### Screening crystals that contain carbon by band gap

A band gap of 2.17 eV, within 0.06 eV, is sought among 8 crystals that contain carbon. The band gap of each candidate is obtained separately from an AM05 calculation in ABINIT.

The table below lists the mean nearest-neighbour distance for each candidate, taken from earlier calculations.

```json
[
  {"candidate": "Li2CN2", "structure": "I4/mmm", "mean nearest-neighbour distance (Å)": 1.5702},
  {"candidate": "HfSiC2", "structure": "R3m", "mean nearest-neighbour distance (Å)": 1.9616},
  {"candidate": "Li2P2C", "structure": "I4/mmm", "mean nearest-neighbour distance (Å)": 2.0262},
  {"candidate": "HfC", "structure": "zinc blende", "mean nearest-neighbour distance (Å)": 2.1638},
  {"candidate": "SnC", "structure": "zinc blende", "mean nearest-neighbour distance (Å)": 2.1797},
  {"candidate": "Li2As2C", "structure": "I4/mmm", "mean nearest-neighbour distance (Å)": 2.1303},
  {"candidate": "HfSiC2", "structure": "P3m1", "mean nearest-neighbour distance (Å)": 1.9425},
  {"candidate": "GeC", "structure": "zinc blende", "mean nearest-neighbour distance (Å)": 1.9756}
]
```

Within crystals that contain carbon, previous results suggest that a larger mean nearest-neighbour distance usually comes with a smaller band gap, so the mean nearest-neighbour distance serves as a guide.

The first candidate is Li2P2C, with a calculated band gap of 0.95 eV. Since the result lies below the target, the next candidate should have a smaller mean nearest-neighbour distance. The crystal HfSiC2 (R3m), with 1.9616 Å, gives 1.19 eV. To bring the result up, a crystal with a smaller mean nearest-neighbour distance is needed, and HfSiC2 (P3m1), with a mean nearest-neighbour distance of 1.9425 Å, gives 1.20 eV. That is too low, so a crystal with a smaller mean nearest-neighbour distance is chosen next: Li2CN2, whose mean nearest-neighbour distance is 1.5702 Å. It gives 3.85 eV. The search ends here without a match. Taken together, the results so far and the rule that guided the search place the mean nearest-neighbour distance of the wanted crystal between 1.5702 Å and 1.9425 Å, yet none of the untried candidates falls in that range. The closest value found was that of HfSiC2 (P3m1), at 1.20 eV.